**Screening crystals that contain manganese by Fermi velocity**

The target was a Fermi velocity of 5.29 ×10⁵ m/s, within 0.10 ×10⁵ m/s, among 11 crystals that contain manganese. Calculations used PBEsol in VASP, one candidate at a time. The candidates and their known mean atomic masses are listed below.

| candidate | mean atomic mass (u) |
|---|---|
| MnFeCoGe (F-43m) | 60.6 |
| TaMnC2 (Amm2) | 65.0 |
| MnNi2Pd (R3m) | 69.7 |
| MnN (NiAs type) | 34.5 |
| MnPtP (half-Heusler) | 93.7 |
| MnPd2Sb (Heusler) | 97.4 |
| MnAg3 (Cu3Au type) | 94.6 |
| MnGa2Ir (P4/mmm) | 96.7 |
| MnFeMo2 (P4/mmm) | 75.7 |
| Mn2PI (P3m1) | 66.9 |
| MnFeNiPd (P4mm) | 69.0 |

The search drew on earlier results for crystals that contain manganese, in which a higher mean atomic mass mostly coincided with a higher Fermi velocity.

The first calculation, for MnGa2Ir, returned 5.55 ×10⁵ m/s.

The result lay above the target. The next candidate, MnPtP, had a lower mean atomic mass (93.7 u) and gave 5.30 ×10⁵ m/s.

This was the crystal sought, and the search for 5.29 ×10⁵ m/s ended after two runs.